Target: a mean nearest-neighbour distance of 2.9397 Å (tolerance 0.0400 Å) among 12 crystals of space group I4/mmm. I run PBEsol in VASP on one candidate after another. For all candidates the mean atomic mass is known beforehand, as listed here:

```
candidate      mean atomic mass (u)
Co2NiPtSi8                       50
Li2NiH4                          11
EuCo2P2                          66
Rb4SrMgZn2F12                    41
V2Se5                            71
MgHg2                           142
Hf4NbN5                          88
Cu3Pt                            96
TlCu2S2                          79
Nd2NiO4                          59
Ta3Pd2                          151
Li2SiN2                          14
```

My choice follows earlier results for crystals of space group I4/mmm, in which a higher mean atomic mass mostly came with a larger mean nearest-neighbour distance. I start with Rb4SrMgZn2F12: 2.2008 Å. Since the value is too low, I pick MgHg2, whose mean atomic mass is higher at 142 u. Result: 2.9200 Å. This crystal meets the target of 2.9397 Å, and the search is over.